This search looks for the biaxial strain in the (010) plane that brings the volume per atom of CuAuSn2 (Imm2) to 21.07 Å³, within 0.04 Å³, using PBEsol in the unnamed plane-wave code. Possible settings: -1, 0, +1 and +2 % only.

Run one is at −1 % and gives 20.24 Å³. Stretching a crystal usually gives it more volume. With the current value too low, that points to 0 %, which gives 20.50 Å³. Drawing a straight line through the last two results puts the target near +2.2 %. Next run at +2 %, the nearest available, gives 21.05 Å³. Close enough to 21.07 Å³, and the search stops here.